Task: among 9 crystals of space group P4/mmm, find one with a mean nearest-neighbour distance of 2.833 Å, within 0.020 Å. I compute one candidate at a time, using PBE in GPAW 26.7.0. The mean atomic mass of each candidate is already known:

| candidate | mean atomic mass (u) |
|---|---|
| CaCoO2 | 33 |
| CaCu2PbSe4 | 86 |
| TiTaC2 | 63 |
| CaZrAl2O6 | 28 |
| RbZr2BiO6 | 57 |
| TiVC2 | 31 |
| ZrTiPb2O6 | 65 |
| ZrHfSe4 | 98 |
| TiNbC2 | 41 |

Previous results for crystals of space group P4/mmm link mean atomic mass and mean nearest-neighbour distance. Those with a higher mean atomic mass mostly have a larger mean nearest-neighbour distance, and I choose on that basis.

1. I start with RbZr2BiO6. Its mean nearest-neighbour distance comes out at 2.238 Å.
2. That is below the target. Next is ZrHfSe4, with a higher mean atomic mass of 98 u. Result: 2.843 Å.

This is the crystal I was looking for.